# Searching crystals that contain aluminium for a target bulk modulus

We search 13 crystals that contain aluminium for a bulk modulus of 193.77 GPa within 6.00 GPa, running PBE in the unnamed plane-wave code for one candidate after another.

Earlier calculations give the following values of formation energy for the candidates.

```
candidate	formation energy (eV/atom)
YAlGa2N4 (Pm)	-0.8099
AlAgSeS (R3m)	-0.5568
Al2Ga4As3P3 (Cm)	-0.4290
LaAlO3 (cubic perovskite)	-3.2673
ScAlCu2O4 (P-3m1)	-2.1394
HfAl2PbO6 (P4/mmm)	-2.4416
Al4As2PN (Cm)	-0.5456
Sr4NbAlO8 (C2/m)	-2.9096
Mg2Al3InS8 (R-3m)	-1.0921
AlGaSbAs (Pm)	-0.2552
Al3GaIn2N6 (P3m1)	-0.6163
Sc2AlN3 (R3)	-1.5284
Sc3AlN4 (C2/m)	-1.6415
```

For crystals that contain aluminium, earlier results link a higher formation energy to a lower bulk modulus in most cases. This trend guides which candidate is tried next. The first candidate is Al4As2PN, with a bulk modulus of 84.90 GPa. That is too low, so a crystal with a lower formation energy comes next: HfAl2PbO6, with a formation energy of −2.4416 eV/atom. It gives 191.68 GPa. This crystal matches the target of 193.77 GPa, and the search ends after two runs.